Which of 9 crystals that contain calcium has an elastic constant C12 of 35.3 GPa, within 4.0 GPa? The elastic constant C12 is calculated for one candidate at a time with r2SCAN in VASP 6.6.1. The table below lists the mean nearest-neighbour distance of the candidates, as obtained in earlier calculations.

```
candidate   structure  mean nearest-neighbour distance (Å)
CaF2         fluorite                                2.360
SrCa3      Cu3Au type                                4.036
BaCaNb2O6       Fm-3m                                2.193
CaMg2Sb2        P-3m1                                2.934
CaSnO3            R-3                                2.107
CaAs2O6         P-31m                                1.898
Ca4As2O        I4/mmm                                2.572
Ca6SiGeO2      P4/mmm                                2.550
SrCaS2         P4/mmm                                2.944
```

In crystals that contain calcium, as earlier results show, those with a larger mean nearest-neighbour distance mostly have a lower elastic constant C12. The search is directed accordingly.

A first calculation for Ca4As2O yields 22.0 GPa. Since the result is too low, the next candidate should have a smaller mean nearest-neighbour distance. We choose CaF2, with 2.360 Å, and obtain 50.6 GPa. The last two results define a straight line that reaches the target at a mean nearest-neighbour distance of about 2.473 Å. The nearest candidate still available is Ca6SiGeO2, with 2.550 Å, and its result is 26.9 GPa. For the wanted crystal, the guiding rule and the computed results point to a mean nearest-neighbour distance in the range from 2.360 Å to 2.550 Å. None of the candidates not yet tried lies within that range, and so the search stops after the three runs. The nearest value we obtained was 26.9 GPa, for Ca6SiGeO2.